Which biaxial strain in the (001) plane gives Ni3PtSi2Ge2 (P4mm) the right volume per atom

Here we're looking for the biaxial strain in the (001) plane that gives Ni3PtSi2Ge2 (P4mm) a volume per atom of 13.01 Å³, within 0.02 Å³. The calculations are done with PBE in CP2K 2026.2. We can only run it at -3, -2, -1 and 0 %, so those are the settings to pick from.

Our first run is at 0 %, and it comes out at 13.48 Å³.

The value so far is too high, and we know that stretching a crystal usually gives it more volume. That points us to −2 %, which gives 13.15 Å³.

If you draw a straight line through the last two points, it reaches the target near −2.8 %. So we go to −3 %, the closest available, and get 13.00 Å³.

So we're within the tolerance, and that ends the search.